Which biaxial strain in the (001) plane gives MnFeNi3Pd3 (P-4m2) a density of 9.862 g/cm³, within 0.020 g/cm³? Runs with PET-OMat-S in UPET settle it. Runs are possible only at the following settings: -4.5, -3, -1.5 and 0 %.

At 0 % the result is 9.600 g/cm³. The value so far is too low. Since stretching a crystal usually lowers its density, the next setting is -3 %. It gives 9.875 g/cm³.

Close enough to the target. Search finished after two runs. Interpolation puts the exact value of 9.862 g/cm³ at about -2.86 %.